Which of 15 films that contain fluorine has an electron affinity of 2.0 eV, to within 0.2 eV? We calculate the electron affinity for one candidate at a time, using PBE0@PBE in GPAW. We start from structures that had already been relaxed with PBEsol. We start from what earlier calculations have already established, namely the band gap of each candidate, given in the table that follows.

| candidate | crystal structure | film | band gap (eV) |
|---|---|---|---|
| SrCaF4(101) | P4/mmm | 12.9 Å | 9.2 |
| SrF2(001) | Pnma | 3.7 Å | 9.8 |
| CaF2(001) | Pnma | 3.5 Å | 10.3 |
| Si3F(111) | – | 9 Å, H-capped, F at the surface | 2.1 |
| ZnCdF4(100) | Cmmm | 13.9 Å | 5.4 |
| CsReN2F2(001) | C2/c | 12.2 Å | 3.2 |
| Ba2HF3(11-20) | R3m | 4.4 Å | 5.0 |
| NaMgF3(100) | Pnma | 11.0 Å | 8.9 |
| PbF2(010) | Pnma | 9.6 Å | 6.3 |
| CaLiAlF6(11-20) | P312 | 7.5 Å | 9.2 |
| RbSO2F(001) | P2_1/m | 6.8 Å | 6.9 |
| BaLiTeF(100) | P4/nmm | 6.7 Å | 3.0 |
| BaCaF4(11-20) | R-3m | 4.1 Å | 8.4 |
| SnF2(001) | P4_12_12 | 6.1 Å | 4.7 |
| CaZnF4(010) | Cmmm | 7.1 Å | 8.1 |

Earlier results for films that contain fluorine show that band gap and electron affinity mostly move in opposite directions, so that a larger band gap tends to go with a smaller value of electron affinity. We use this to guide the choice among the candidates. For RbSO2F(001), our first candidate, the result is 0.9 eV. The value lies below the target, so the next candidate should have a smaller band gap. We take Ba2HF3(11-20), with 5.0 eV, and obtain 0.4 eV. The step to Ba2HF3(11-20) went against the rule of thumb and away from the target. The band gap alone does not settle the matter, so we go on. We are below the target and therefore move to a smaller band gap. For Si3F(111), at 2.1 eV, we find 5.1 eV. The straight line through the two latest results meets the target at a band gap of about 4.0 eV. Among the remaining crystals SnF2(001), with 4.7 eV, is closest, and its result is 2.0 eV. We have therefore found the crystal we were looking for, after four runs in total.